### Locating the wanted elastic constant C11 among crystals of space group I4/mmm

Among 10 crystals of space group I4/mmm, the workflow seeks one with an elastic constant C11 within 20 GPa of 423 GPa, calculating the elastic constant C11 with PET-OMAD-S in UPET 0.3.1 for one candidate at a time.

Each candidate's mean nearest-neighbour distance, as obtained in earlier calculations, is given here.

```
candidate	mean nearest-neighbour distance (Å)
TaSi2	2.670
BaO2	1.867
ScCu2	2.635
Zr2HfCN2	2.275
Cs2HgO2	2.311
HfTi2C3	2.131
Mg2Sb	2.928
Al4Pt	2.735
ZrTa2Nb2N5	2.181
Na2Mg5Sn3	2.977
```

For crystals of space group I4/mmm, the elastic constant C11 is mostly lower where the mean nearest-neighbour distance is larger, according to earlier results. The next candidate is chosen on this basis. First, Mg2Sb is calculated. Its elastic constant C11 is 78 GPa. This is too low, so the next candidate has a smaller mean nearest-neighbour distance: ZrTa2Nb2N5, with 2.181 Å. It gives 480 GPa. The last two results give a linear estimate of about 2.287 Å for the mean nearest-neighbour distance, so Zr2HfCN2, at 2.275 Å, is next. It gives 429 GPa. This crystal is the one sought, and the search ends.